## Search over share of Sr replaced by Ba for a target volume per atom of Sr2ZrO4 (I4/mmm)

Which share of Sr replaced by Ba gives Sr2ZrO4 (I4/mmm) a volume per atom of 15.9 Å³ within 0.1 Å³? Calculations with rigid-ion Morse in LAMMPS answer this. Calculations are available only at 0, 25, 50, 75 and 100 %.

The first run, at 25 %, gives 16.2 Å³. This is too high, and one run does not show which way to go. A second run at 0 % gives 15.8 Å³.

This is within the tolerance, so the search ends after two runs. Exactly 15.9 Å³ would lie at about 6.2 %, interpolated between the runs.